The task: find the biaxial strain in the (111) plane at which the density of Cs2PtI6 (Fm-3m) comes to 5.20 g/cm³, within 0.01 g/cm³. The runs use PET-MAD-S 1.6 in UPET 0.3.1. For this search, the available settings are -0.75, 0, +0.75 and +1.5 %. Values in between cannot be calculated.

Run one is at 0 %. It yields 5.32 g/cm³. We know that stretching a crystal usually lowers its density. The current value is too high. This points to +0.75 % as the next setting. The result is 5.26 g/cm³. Draw a straight line through the last two results. It hits the target at about +1.50 %. We run the nearest setting, +1.5 %, and get 5.20 g/cm³. Close enough. The target of 5.20 g/cm³ is reached, and the search ends after three runs.

All runs so far appear in the next table. They are given in the order in which they were made.

| strain (%) | density (g/cm³) |
|---|---|
| 0 | 5.32 |
| 0.75 | 5.26 |
| 1.5 | 5.20 |